Which of the crystals of space group C2/m has the wanted effective hole mass

This entry records a search among 14 crystals of space group C2/m for an effective hole mass of 0.56 mₑ, within 0.06 mₑ. I run r2SCAN in VASP 6.6.1 for one candidate at a time. Earlier calculations give the following minimum direct gap for the candidates:

```
candidate    minimum direct gap (eV)
LiGaSiO4                       4.370
Mg3Zn2Cd3S8                    1.545
HfSiGe2O8                      3.134
LaAlAu2O4                      1.911
VGaO4                          2.626
LaAlAg2O4                      2.045
AlIn3N4                        1.688
Si3CO8                         3.503
Si2GePbO8                      1.958
YScN2                          1.028
Mg2Sb2O7                       3.172
Si3SnO8                        4.286
Li2ScBiS4                      2.113
HfSiSn2O8                      3.180
```

In earlier results for crystals of space group C2/m, the minimum direct gap and the effective hole mass mostly rise together, with a larger minimum direct gap usually meaning a larger effective hole mass. This guides my choice.

I start with Si2GePbO8, which gives 1.40 mₑ.

Too high, so I move to a smaller minimum direct gap and pick YScN2 (1.028 eV). The result is 0.37 mₑ.

The last two results define a straight line that reaches the target at a minimum direct gap of about 1.200 eV. Of the candidates not yet calculated, Mg3Zn2Cd3S8 (1.545 eV) is closest, and its result is 0.56 mₑ.

That matches the target of 0.56 mₑ, so the search ends here after three runs.